NiRu3 (P-6m2): vary biaxial strain in the (0001) plane until the Fermi velocity is 4.066 ×10⁵ m/s (tolerance 0.010 ×10⁵ m/s). Calculated with PBE using VASP. Runs are available only at 0, +1, +2 and +3 %.

At +1 %: 4.007 ×10⁵ m/s. Value too low. Probe at 0 % to find the direction: 4.068 ×10⁵ m/s. Result 4.068 ×10⁵ m/s at 0 %, within tolerance. Search ends.